# Screening crystals that contain potassium for a set minimum direct gap

Using r2SCAN+rVV10 in VASP, we calculate the minimum direct gap of 14 crystals that contain potassium, one at a time, until we find one at 1.50 eV within 0.20 eV. The atomic positions and cell shapes were relaxed in advance, using PBEsol. The following table gives the known mean atomic mass for every candidate.

| candidate | structure | mean atomic mass (u) |
|---|---|---|
| KLaHf2O6 | Amm2 | 63.1 |
| KYS2 | R-3m | 48.0 |
| KLiNb2O6 | R3 | 32.8 |
| KAsS2 | R-3m | 44.5 |
| KAuRe2O8 | I-4 | 61.4 |
| KLiTa2O6 | Pmm2 | 50.4 |
| K3Sb | P6_3/mmc | 59.8 |
| KLiBi2O6 | R3 | 56.0 |
| KO | P-62m | 27.5 |
| KCdSb | P6_3mc | 91.1 |
| K2BrCl | P4/mmm | 48.4 |
| KSeCN | Pbcm | 36.0 |
| KInTe2 | I4/mcm | 102.3 |
| KInSe2 | I-42d | 78.0 |

Among crystals that contain potassium, a higher mean atomic mass usually goes with a smaller minimum direct gap, according to earlier results. This helps us decide which candidate to try next. We begin with KSeCN, which gives 4.05 eV. We are too high, which points to a crystal with a higher mean atomic mass. With 63.1 u, KLaHf2O6 fits, and it gives 4.35 eV. Here the rule of thumb did not hold, since KLaHf2O6 moved the result away from the target. The mean atomic mass is only part of the picture, and the search continues. We are too high, which points to a crystal with a higher mean atomic mass. With 102.3 u, KInTe2 fits, and it gives 1.51 eV. With that, this crystal meets the target of 1.50 eV, and no further candidates need checking.